For In2NiCu2Ag (P-6m2), which pressure gives a lattice parameter a of 4.5008 Å? A result within 0.0030 Å counts. We find out with PBE in VASP 6.6.1. Keep the available settings in mind. They are 0, 1.5, 3 and 4.5 GPa, and nothing in between.

The first run, at 0 GPa, gives 4.5419 Å. With the value too high, we look to what we know: pressure usually shortens the lattice parameters. This points to 3 GPa, which gives 4.5016 Å. This is close enough to the target of 4.5008 Å, and we stop after two runs.